The pressure at which the band gap of AsCl5 (C2/m) reaches 0.86 eV, within 0.01 eV, is sought by calculations with LDA in GPAW. Prior to these calculations, the structures had been relaxed with HSE06+D3. No settings other than 0, 0.5, 1, 1.5 and 2 GPa were considered in the runs.

Starting at 0.5 GPa, a value of 0.83 eV is obtained. As the result is too low and its dependence on the setting is not yet known, 1.5 GPa is tried as a second point. It yields 0.95 eV. Between 0.5 GPa and 1.5 GPa the target must be crossed, so 1 GPa is calculated next and gives 0.90 eV. The search ends without a match. Between the adjacent settings 0.5 GPa and 1 GPa the target of 0.86 eV is crossed, but both results are outside the tolerance. The nearest is 0.5 GPa with 0.83 eV, and interpolation suggests about 0.71 GPa.

All runs described above are listed below in the order in which they were made.

```
pressure (GPa)  band gap (eV)
0.5                      0.83
1.5                      0.95
1                        0.90
```